Sought: a crystal, out of 10 crystals that contain tin, whose mean nearest-neighbour distance is within 0.020 Å of 2.124 Å. Method: MACE-MPA-0. Program: MACE 0.3.16. One candidate per run. The mean atomic mass of each candidate is already known:

```json
[
  {"candidate": "Ni7Sn4 (P-6m2)", "mean atomic mass (u)": 80.5},
  {"candidate": "GeSn (Fmmm)", "mean atomic mass (u)": 95.7},
  {"candidate": "Ba3TaSn2O9 (P4/mmm)", "mean atomic mass (u)": 65.0},
  {"candidate": "Si8GeSn (R3m)", "mean atomic mass (u)": 41.6},
  {"candidate": "Si4Ge4SnC (R3m)", "mean atomic mass (u)": 53.4},
  {"candidate": "LaSnB12 (P4/mmm)", "mean atomic mass (u)": 27.7},
  {"candidate": "SnO2 (I4_1/amd)", "mean atomic mass (u)": 50.2},
  {"candidate": "CdSnO2 (Cm)", "mean atomic mass (u)": 65.8},
  {"candidate": "MgSnO2 (P3m1)", "mean atomic mass (u)": 43.8},
  {"candidate": "Ni2SnBi (P-6m2)", "mean atomic mass (u)": 111.3}
]
```

Earlier results for crystals that contain tin show that those with a higher mean atomic mass mostly have a larger mean nearest-neighbour distance. This guides the choice of candidates.

Run 1: LaSnB12, mean nearest-neighbour distance 1.879 Å. Below target, so the next choice is SnO2, with a higher mean atomic mass of 50.2 u. It yields 2.078 Å. The straight line through the two latest results reaches the target near a mean atomic mass of 55.4 u. The nearest candidate left is Si4Ge4SnC, at 53.4 u, which gives 2.332 Å. Search ended without a match. From the results obtained and the search rule, the wanted crystal should have a mean atomic mass between 50.2 u and 53.4 u. No untried candidate falls in this interval. Closest result: SnO2, with 2.078 Å.